Calculations with revPBE+D3(BJ) in CP2K determine at which thickness of a film with (11-20) faces the electron affinity of NaBiS2 (R-3m) reaches 3.11 eV within 0.04 eV. Before the calculations, each structure was relaxed with PBEsol. The accessible settings are limited to 4, 8, 12 and 16.1 Å.

The first run, at 4 Å, gives 2.42 eV. The first run used an extreme setting and gave a value below the target, so only settings on one side remain. The next is 12 Å, which gives 3.01 eV. Since the last step fell short, the run at 16.1 Å, further in the same direction, follows and gives 3.14 eV. This meets the target within tolerance, which ends the search.